We want the biaxial strain in the (100) plane at which BaCa2AsP (P4mm) has a strain normal to the plane of 1.123 %, within 0.100 %. The calculations for this are done with SevenNet-l3i5 in SevenNet 0.13.0. The available settings are -1.6, -0.8, +0.8 and +1.6 %, and runs can only be done at these values.

The first run, at +0.8 %, gives -0.613 %.

The current result is too low. We can use what we know, namely that a crystal that is stretched in a plane usually gets thinner across it, to pick -1.6 % as the next setting. It gives 1.191 %.

We have hit the target of 1.123 % closely enough, so no more runs are needed. In total the search took two runs.

For exactly 1.123 %, interpolation between the runs gives a setting of about -1.510 %.